The question is what strain along [001] under uniaxial stress brings the band gap of BN (zinc blende) to 6.63 eV, give or take 0.02 eV. It is settled by GLLB-SC calculations in GPAW 26.7.0. Crystal structures were relaxed with HSE06 before these calculations. Runs are possible only at 0, +1.2, +2.4 and +3.6 %.

First run at +2.4 %: the result is 6.32 eV.

Too low. The direction is not yet known, so a second run is made at 0 %. It gives 6.63 eV.

This lies close enough to the target of 6.63 eV, and the search stops after two runs.